Among 12 crystals of space group R3m, we are looking for a minimum direct gap of 0.388 eV, within 0.030 eV, calculating one candidate after another with r2SCAN in the unnamed plane-wave code. The crystal structures were relaxed beforehand with rVV10.

The mean atomic mass is already known for every candidate and is listed below.

| candidate | mean atomic mass (u) |
|---|---|
| ScInGeS4 | 51.5 |
| ScGeSbS4 | 52.5 |
| SnPbTeSe | 133.1 |
| GeTe | 100.1 |
| ScGeSbTe4 | 107.1 |
| Ge4SnTe4S | 95.2 |
| Ge4PbTe4S | 104.0 |
| GeBi2Te4 | 143.0 |
| GeSnTeSe | 99.5 |
| GeBi2Te2S2 | 115.7 |
| ZnSnTeSe | 97.7 |
| GeBi2Te2Se2 | 129.1 |

Previous calculations on crystals of space group R3m show a pattern: where the mean atomic mass is higher, the minimum direct gap is mostly smaller. This steers our choice. Starting with ScInGeS4, we get a minimum direct gap of 1.213 eV. Too high. Going to a higher mean atomic mass, we tried GeBi2Te2S2 (115.7 u) and got 0.242 eV. Drawing a straight line through the two latest results, the target should sit at a mean atomic mass of roughly 106.0 u. Among those left, ScGeSbTe4 is nearest at 107.1 u. Its result is 0.238 eV. For ScGeSbTe4 the result moved away from the target, which shows that the mean atomic mass alone does not settle it. The search continues. To bring the value up to the target, we chose a crystal with a lower mean atomic mass, namely ZnSnTeSe at 97.7 u. The result is 0.381 eV. That matches the target of 0.388 eV, so this crystal is our answer and the search is done.